### Finding a wanted band gap among crystals that contain oxygen

This search asks which of 12 crystals that contain oxygen reaches a band gap of 1.0 eV, within 0.1 eV. The band gap is computed for a single candidate at each step, with PBE+D3 in CP2K. The crystal structures were relaxed beforehand with PBE. For every candidate, the mean atomic mass is already known and listed here.

| candidate | mean atomic mass (u) |
|---|---|
| ZnGeO3 (R32) | 37 |
| MgZnO2 (R-3m) | 30 |
| Sr6SiGeO2 (Pmma) | 66 |
| ZnSnO3 (R32) | 46 |
| BaMgC2O6 (R-3m) | 28 |
| MgZn3O4 (R-3m) | 36 |
| ZnAgP2HO7 (P-1) | 29 |
| Si2GeSnO8 (P3) | 31 |
| Ge2N2O (Cmc2_1) | 38 |
| SiO2 (fluorite) | 20 |
| Si3SnO8 (C2) | 28 |
| ZnAlInO4 (R3m) | 39 |

Earlier results for crystals that contain oxygen show that those with a higher mean atomic mass mostly have a smaller band gap. We use this to guide the choice.

First up is MgZnO2. Its band gap is 2.4 eV. With the result above the target, the next choice is ZnSnO3, which has a higher mean atomic mass of 46 u. Its result is 1.0 eV. That meets the target of 1.0 eV, and this crystal is the one we were after.